**Tuning the band gap of YInF6 (P4/mmm) by biaxial strain in the (110) plane**

The question here concerns YInF6 (P4/mmm): for what biaxial strain in the (110) plane is its band gap equal to 4.385 eV, within 0.010 eV? I address it with PBEsol, as implemented in the unnamed plane-wave code. The available data are limited to the settings -1.5, -0.75, 0, +0.75 and +1.5 %.

I started the search at -1.5 %, where the value comes out as 4.481 eV. I began at one end of the range of settings, and the result there was too high. All remaining candidates lie on the opposite side, so the second run uses -0.75 %. It gives 4.432 eV. A linear estimate from the last two results places the target near -0.03 %. I therefore ran at 0 %, the closest setting available, which gives 4.379 eV. That is close enough to 4.385 eV, and the search is complete.